Finding the biaxial strain in the (001) plane that gives Li6MoSiO8 (Pm) a chosen density

The biaxial strain in the (001) plane is adjusted until the density of Li6MoSiO8 (Pm) lies within 0.009 g/cm³ of 2.836 g/cm³. Each run uses PET-OMAD-S as implemented in UPET 0.3.1. The calculations are available only at the following settings: -1.5, 0, +1.5 and +3 %.

The initial setting is -1.5 %. It gives 2.960 g/cm³. It is known that stretching a crystal usually lowers its density. With the current value too high, this fixes the side on which the next setting lies. The run at +1.5 % gave 2.842 g/cm³. The result meets the target of 2.836 g/cm³ within the tolerance. No further run is needed, and the search ends after two runs.